## Choosing among crystals that contain chlorine by density of states near the Fermi level

The task is to find, among 9 crystals that contain chlorine, one with a density of states near the Fermi level of 0.574 states/eV per atom within 0.020 states/eV per atom. Candidates are calculated one after another using LAK in VASP. Structural relaxation was done beforehand, with PBE. We already know the mean atomic mass of all the candidates. The values are listed below.

```
candidate,structure,mean atomic mass (u)
ZnHgBiCl,P3m1,127.6
Hg2BiCl,R3m,161.4
Hg2AsCl,P3m1,127.9
Cs2MnAuCl6,P-3m1,73.0
NaHgCl2,P4/mmm,73.6
Cs2Cu2I3Cl3,Cm,88.0
Pb2SbCl,P4/mmm,142.9
VCrCl2F6,Fm-3m,28.8
Sc2MnS4Cl2,I4/mmm,38.2
```

To guide the choice, we rely on earlier results for crystals that contain chlorine: where the mean atomic mass is higher, the density of states near the Fermi level is mostly lower.

Our first candidate, Pb2SbCl, gives 0.230 states/eV per atom. Too low. A lower mean atomic mass should help, so Cs2Cu2I3Cl3 is next, with a mean atomic mass of 88.0 u. It gives 0.273 states/eV per atom. To bring the value up, we pick a crystal with a lower mean atomic mass: Sc2MnS4Cl2, at 38.2 u. This gives 0.585 states/eV per atom. This crystal meets the requirement, so no further candidates need to be checked.